**Matching the minimum direct gap of GaAs (zinc blende) to a target value through the thickness of a film with (110) faces**

The thickness of a film with (110) faces at which the minimum direct gap of GaAs (zinc blende) reaches 1.152 eV, within 0.050 eV, is sought by calculations with HSE06@PBE in GPAW. All calculations were performed on structures relaxed with PBE. Calculations are available for 4.1, 10.2, 16.3 and 22.4 Å only.

Starting at 10.2 Å, a value of 1.480 eV is obtained. The value is too high. Since one run does not show which way to go, a second run is made at 22.4 Å, giving 1.120 eV. The target of 1.152 eV is met within the tolerance, and the search is stopped.